### Searching crystals of space group I4/mmm for a chosen volume per atom

The task: find, among 9 crystals of space group I4/mmm, a crystal whose volume per atom comes within 1.000 Å³ of 38.322 Å³. VASP computes one candidate after the other with PBE. The mean atomic mass of every candidate is already known, as the table below lists.

| candidate | mean atomic mass (u) |
|---|---|
| Ti3O | 40 |
| SrI3 | 117 |
| Mg3Te2O | 57 |
| Ge2SnSe3 | 83 |
| Ca5GeN2 | 38 |
| Ba3Al | 110 |
| MgCd2O3 | 50 |
| Ga2SnO3 | 51 |
| Ge3SnTe4 | 106 |

The search draws on a trend in earlier results for crystals of space group I4/mmm. Those with a higher mean atomic mass mostly show a larger volume per atom.

We begin with Ge3SnTe4, which gives 28.643 Å³.

That is too low, so we pick a crystal with a higher mean atomic mass: SrI3, with 117 u. It gives 38.118 Å³.

With that, the search finds its crystal and ends.